Searching crystals of space group C2 for a wanted band gap

Which of 11 crystals of space group C2 has a band gap of 4.450 eV, within 0.200 eV? The band gap was calculated with LAK in VASP 6.6.1, one candidate at a time.

Below, each candidate is listed with its mean nearest-neighbour distance as found in earlier calculations.

```
candidate	mean nearest-neighbour distance (Å)
Ta3WSi2	2.5797
B3AsO6	1.4121
V4WMoO16	1.7435
B3BiO6	1.4514
In5As3N2	2.3578
K2GeSnO4	2.0671
K2GePbO4	2.0944
B3SbO6	1.4344
Hf3WSi2	2.6500
Nb3WSi2	2.5987
Mg10GaTl	3.0700
```

Earlier data on crystals of space group C2 point the way here. Those with a larger mean nearest-neighbour distance mostly show a smaller band gap.

The first candidate is K2GePbO4, whose band gap comes out at 3.304 eV. The value falls short, which points to a crystal with a smaller mean nearest-neighbour distance. Next is V4WMoO16 (1.7435 Å), giving 1.296 eV. Contrary to the rule of thumb, V4WMoO16 took the value further from the target. The mean nearest-neighbour distance is evidently not the only factor, so the search carries on. Since the value is too low, the next candidate should have a smaller mean nearest-neighbour distance. That is B3AsO6, at 1.4121 Å, and it yields 5.150 eV. The last two results, joined by a straight line, suggest a mean nearest-neighbour distance of about 1.4723 Å. The nearest candidate still available is B3BiO6 at 1.4514 Å. It gives 4.293 eV. At 4.293 eV, the B3BiO6 result meets the target, and four runs were needed in all.